### ScAlO3 (R3c): mean nearest-neighbour distance against biaxial strain in the (0001) plane

Goal: the biaxial strain in the (0001) plane where ScAlO3 (R3c)'s mean nearest-neighbour distance comes to 1.920 Å, within 0.002 Å. Calculations are done with PET-OMat-S in UPET 0.3.1. We can run the calculation at -1.6, -0.8, 0, +0.8 and +1.6 % only.

First run: 0 %. Result: 1.928 Å.

The current value is too high. Physics tells us that stretching a crystal usually moves its atoms apart. This points to -0.8 %, which gives 1.919 Å.

The result is close enough to 1.920 Å. The search ends after two runs.